In this part we want to find the pressure at which the density of AlB3N4 (Pmm2) reaches 2.72 g/cm³, within 0.01 g/cm³. To answer this we ran calculations with PET-OMAD-S+D3(BJ) in UPET 0.3.1. Our choice was restricted to the settings we could actually run, which were 0, 1.5, 3 and 4.5 GPa.

We started at 3 GPa and got 2.67 g/cm³. Since pressure raises the density and our value was too low, it made sense to try 4.5 GPa next. That run gave 2.72 g/cm³. That lies within the tolerance of the target, so no more runs are needed.